The aim is to find the strain along [110] under uniaxial stress giving Ti2TaNbRu4 (P4/mmm) a mean nearest-neighbour distance of 2.6896 Å, accurate to 0.0006 Å. Each run is an r2SCAN calculation in VASP 6.6.1. Only the settings -2, -1, 0, +1 and +2 % are available for runs.

Starting at 0 %, the result is 2.6956 Å. The value so far is too high. Since stretching a crystal usually moves its atoms apart, the next run moves to -1 %, which gives 2.6925 Å. The linear estimate based on the last two results is about -1.9 %, so the next run is at -2 %, the nearest available setting. It gives 2.6893 Å. That is close enough to the target of 2.6896 Å, and the search stops after three runs.

The runs mentioned on this page are tabulated below in the sequence they were done.

```
strain (%)	mean nearest-neighbour distance (Å)
0	2.6956
-1	2.6925
-2	2.6893
```